Target: a density of 4.964 g/cm³ for ScGa3O6 (Cm), give or take 0.010 g/cm³. The setting to find is the biaxial strain in the (001) plane. Calculations are done with PET-OMat-S+D3(BJ) in UPET 0.3.1. The available settings are 0, +1, +2 and +3 %. There are no runs at any other setting.

The first calculation, at 0 %, yields 5.113 g/cm³. Current value: too high. The physics says that stretching a crystal usually lowers its density, so the next setting is +2 %, and it yields 4.970 g/cm³. That meets the target of 4.964 g/cm³ within the tolerance, which ends the search.